Searching crystals with the rutile structure that contain oxygen for one with the wanted c/a ratio

Here is how I searched 8 crystals with the rutile structure that contain oxygen for a c/a ratio of 0.639, to within 0.002. Each candidate was calculated separately with PBE in the unnamed code. I already had the mean atomic mass for all of them:

```
candidate  mean atomic mass (u)
TiO2                         27
PbO2                         80
RuO2                         44
SiO2                         20
GeO2                         35
VO2                          28
SnO2                         50
IrO2                         75
```

Among crystals with the rutile structure that contain oxygen, a higher mean atomic mass has mostly gone with a larger c/a ratio in earlier results. I let that steer which candidate to try.

First up was IrO2, at 0.702.

Too high. Next I took TiO2, whose mean atomic mass is lower (27 u), and got 0.638.

So this is the crystal I was looking for, and I stopped after two runs.